Calculations with GPAW, using PBE, are performed candidate by candidate in order to find which of 12 crystals of three elements has a minimum direct gap of 1.31 eV, within 0.10 eV. For each candidate, the mean atomic mass is available beforehand, as shown below.

\begin{tabular}{lr}
\hline
candidate & mean atomic mass (u) \\
\hline
Tl3BiSe3 (R3m) & 151.3 \\
Sb4Te5Se (Cm) & 120.4 \\
K3BrCl2 (P-6m2) & 44.7 \\
Tl2BrCl (P4mm) & 131.0 \\
LiScS2 (R3m) & 29.0 \\
ZrTi3O8 (Cmmm) & 30.2 \\
Na2SO4 (Fddd) & 20.3 \\
AlInP2 (P-4m2) & 50.9 \\
Sc2Se2S (P-6m2) & 56.0 \\
RbNbO3 (P4mm) & 45.3 \\
In2BrCl (P4/mmm) & 86.2 \\
GePb3Te4 (P4/mmm) & 150.6 \\
\hline
\end{tabular}

Earlier results for crystals of three elements show that those with a higher mean atomic mass mostly have a smaller minimum direct gap, and this guides the choice of candidate. The calculation for LiScS2, the first candidate, yields 2.63 eV. Being too high, the result points towards a higher mean atomic mass. The choice falls on In2BrCl (86.2 u), which gives 1.08 eV. The value lies below the target, and AlInP2, whose mean atomic mass of 50.9 u is lower, is tried next. The result is 1.58 eV. Of the candidates not yet calculated, Sc2Se2S, with a mean atomic mass of 56.0 u, lies nearest to the linear estimate of 70.0 u. It gives 1.17 eV. No crystal meeting the target of 1.31 eV was found. On the basis of the results and of the rule by which candidates were chosen, its mean atomic mass ought to lie between 50.9 u and 56.0 u. None of the untried candidates falls there, and the closest result, that of Sc2Se2S, was 1.17 eV.